# Searching among crystals of space group Pc for a chosen minimum optical phonon frequency

The question here is which of 11 crystals of space group Pc has a minimum optical phonon frequency of 154.01 cm⁻¹, to within 4.00 cm⁻¹. I calculated the minimum optical phonon frequency of the candidates one after another with PET-OMAD-S, using UPET 0.3.1.

Earlier calculations provide the bulk modulus for each of the candidates. These values are collected in the table below.

| candidate | bulk modulus (GPa) |
|---|---|
| HfWO4 | 242.4 |
| Os2P2NCl | 198.7 |
| La2ZnPd2Sn | 67.4 |
| TaNbSb2 | 140.3 |
| VMo3C2 | 270.2 |
| TaNbN2 | 306.4 |
| HfTiS4 | 77.8 |
| ZnSe2C2 | 68.2 |
| CdSe2C2 | 62.9 |
| TaNbP2 | 189.3 |
| TaNbBi2 | 117.7 |

I chose candidates using a trend seen in earlier results for crystals of space group Pc: those with a higher bulk modulus mostly also have a higher minimum optical phonon frequency. I started the search with Os2P2NCl, whose minimum optical phonon frequency came out as 124.20 cm⁻¹. That is too low. Moving to a higher bulk modulus, I calculated VMo3C2, whose bulk modulus is 270.2 GPa, and found 141.49 cm⁻¹. The result lies below the target, which calls for a higher bulk modulus. I took TaNbN2, at 306.4 GPa, and its calculation gave 151.25 cm⁻¹. This agrees with 154.01 cm⁻¹ within the tolerance, so no further candidates needed to be examined.